### Adjusting pressure to reach a set lattice parameter c for Si5Ge2Sn (P3m1)

The pressure is sought at which Si5Ge2Sn (P3m1) has a lattice parameter c of 13.17 Å (tolerance 0.01 Å). Runs are done with GFN1-xTB in tblite 0.8.0. No settings other than 0, 2, 4 and 6 GPa can be run.

Starting at 2 GPa, the result is 13.25 Å. Status: the value is too high. It is known that pressure usually shortens the lattice parameters. Setting 6 GPa lies on the side this indicates, and its result is 13.09 Å. Fitting a straight line to the last two results puts the target near 4.0 GPa. A run at 4 GPa, the nearest available setting, yields 13.17 Å. This agrees with the target within tolerance, which ends the search.

The table below lists all runs described above, in the order in which they were made.

```
pressure (GPa)  c (Å)
2               13.25
6               13.09
4               13.17
```